We look among 10 crystals that contain arsenic for one with a band gap of 1.8 eV, within 0.1 eV. The band gap is calculated with r2SCAN in GPAW, one candidate after another. The atomic positions and cell shapes had already been relaxed with PBEsol before the present calculations.

For every candidate we already know the mean atomic mass, as given in the following table.

```
candidate,mean atomic mass (u)
In2AsP (R-3m),84
BaFe2AsP (I4mm),71
In3As2P (I-4m2),88
Ga3In2As5 (C2),81
Ga5SbAs6 (P31m),77
Al4As3P (I-42m),45
AlGa7Sb3As5 (Pm),78
Al2SbAs (P-4m2),63
Ga3AsP2 (Cc),58
BaCu2AsP (I4mm),74
```

To guide the choice, we rely on earlier results for crystals that contain arsenic: in these, a higher mean atomic mass is mostly found together with a smaller band gap.

Starting with Al2SbAs, we obtain a band gap of 1.1 eV. To raise the value, the next candidate is Al4As3P, with a lower mean atomic mass, namely 45 u. Its result is 1.7 eV. This is close enough to the target of 1.8 eV, so this is the crystal we set out to find.